**Finding the biaxial strain in the (0001) plane for a set mean nearest-neighbour distance in RbBiF6 (R-3)**

Runs with MACE-MPA-0 in MACE determine the biaxial strain in the (0001) plane at which RbBiF6 (R-3) has a mean nearest-neighbour distance of 2.204 Å, within 0.001 Å. Only the settings 0, +1, +2 and +3 % are available for this search.

At +1 %, the first calculation gives 2.192 Å.

So far the result is too low, and stretching a crystal usually moves its atoms apart. The next run therefore uses +3 % and yields 2.204 Å.

This meets the target of 2.204 Å within the tolerance, so no further run follows.